Among 12 crystals that contain indium, we look for one with a band gap of 1.29 eV within 0.10 eV. G0W0@PBE calculations in VASP handle one candidate after the other. All structures use geometries that PBE relaxed beforehand.

The table below lists the mean atomic mass of each candidate, which is already known.

| candidate | mean atomic mass (u) |
|---|---|
| Al2Ga3InP6 (Pm) | 47 |
| InHO2 (Pmn2_1) | 37 |
| Ti2InNi2P (R3m) | 60 |
| AlGaInP3 (Cm) | 51 |
| InCuO2 (P6_3/mmc) | 53 |
| ScInN2 (R-3m) | 47 |
| ScAlGaInO6 (R3) | 35 |
| Al3InN4 (P3m1) | 31 |
| Sc2AlInN4 (P2/m) | 36 |
| GaInN2 (Cm) | 53 |
| ScAlIn2O6 (P-6m2) | 40 |
| Y2AlInN4 (P-4m2) | 47 |

Among crystals that contain indium, a higher mean atomic mass mostly goes with a smaller band gap, according to earlier results. The search uses this to pick candidates.

We start with ScInN2, whose band gap comes out as 2.64 eV. Too high, so we choose Ti2InNi2P, whose mean atomic mass is higher at 60 u. Its result is 0.42 eV. That is too low, so the next candidate has a lower mean atomic mass: InCuO2, at 53 u. It gives 1.31 eV. The result falls within the tolerance of the target, so this crystal is the one sought, found after three runs.